The search covers 13 crystals that contain sodium. Band gap is calculated successively with LDA in SIESTA 5.4.2 until a value within 0.1 eV of 0.7 eV is found. All structures had been relaxed beforehand using PBE.

The following table lists the known mean atomic mass of each candidate.

```
candidate           mean atomic mass (u)
NaBiTeS (Pmm2)                     97.91
Na2SnCl6 (P4/mnc)                  41.93
NaSb3O9 (P6/mmm)                   40.94
NaIn (CsCl type)                   68.91
NaLiAu2Te2 (P-3m1)                113.18
NaW3O9 (P6/mmm)                    55.27
Na4VAlO6 (F222)                    22.16
NaLiS2 (P3m1)                      23.51
NaTi2O3 (P-3m1)                    27.79
NaCrSe2 (R-3m)                     58.23
NaBiSe2 (Fd-3m)                    97.48
NaLiTaNbO6 (R3)                    39.98
NaLi7B4O10 (P1)                    12.49
```

Among crystals that contain sodium, a higher mean atomic mass has mostly gone with a smaller band gap in earlier results, and the search uses this.

1. First calculated: Na4VAlO6, with a band gap of 1.6 eV.
2. Above target. A candidate with a higher mean atomic mass is taken: Na2SnCl6, mean atomic mass = 41.93 u, giving 2.4 eV.
3. The result for Na2SnCl6 moved away from the target, contrary to the rule of thumb. Mean atomic mass is therefore not the only factor. Since the value is above the target, NaIn is chosen for its higher mean atomic mass (68.91 u). Result: 0.0 eV.
4. Linear estimate from the last two results: mean atomic mass ≈ 61.04 u. Nearest remaining candidate: NaCrSe2 (58.23 u), result 0.6 eV.

The crystal sought has been found, after four runs.